Suppose we need the band gap of Ta3SbO10 (P4mm) to be 2.085 eV, within 0.020 eV. We find the pressure that achieves this by calculating with r2SCAN in VASP at one setting after another. Keep in mind that a different method, PBEsol, was used to relax the crystal structures before these calculations were done. Keep in mind that the search is limited to the settings 0, 3, 6 and 9 GPa, because runs can only be carried out at these.

At 6 GPa, the starting point, the calculation yields 2.219 eV. The value is above the target. With only one point we cannot yet say in which direction to move, so we try 9 GPa next and get 2.276 eV. Assuming the result changes linearly through the last two runs, the target lies at about -1.1 GPa. Using the nearest possible setting, 0 GPa, we obtain 1.927 eV. A straight line through the last two runs reaches the target at about 4.1 GPa. The nearest available setting is 3 GPa, which gives 2.097 eV. That is close enough to the target of 2.085 eV, and no further runs were needed. In total the search took four runs.